This search targets a maximum zone-centre phonon frequency without LO shift of 688.5 cm⁻¹ (within 0.8 cm⁻¹) for AlGa2Ag3O6 (C2/m), varying the strain along [001] under uniaxial stress. All runs use r2SCAN in the unnamed plane-wave code. Runs can be performed at -1, 0, +1 and +2 %, but not at any intermediate setting.

Our first run is at 0 % and gives 683.9 cm⁻¹.

The result falls short of the target, and with one point the direction is unclear. At -1 % we obtain 688.1 cm⁻¹. That result meets the target of 688.5 cm⁻¹ within the tolerance, and we stop after two runs.